Selecting from crystals of space group Cmcm by electronic permittivity

The task is to find, among 14 crystals of space group Cmcm, the one with an electronic permittivity of 3.50 within 0.10. Calculations with PBEsol in VASP treat the candidates one by one. Earlier calculations provide the band gap of every candidate. The table shows these values.

```
candidate  band gap (eV)
CsAuO                1.5
PbSbClO2             1.8
CsAgCl2              2.2
Ba2SrO3              2.6
CsAgO                1.4
VGaO4                3.1
Na2CrO4              2.7
SrO2                 2.5
NaMgF3               6.7
CsCu2Cl3             1.9
AgBF4                3.0
BaS2                 1.1
RbAg2I3              2.1
LiTaO3               3.6
```

The search relies on a trend from earlier results for crystals of space group Cmcm: where the band gap is larger, the electronic permittivity is mostly lower.

The search starts with CsAgO, whose electronic permittivity comes out at 3.81. The result exceeds the target. The search moves to a larger band gap and takes CsCu2Cl3 (1.9 eV), which gives 3.45. With this match, the search concludes after two runs.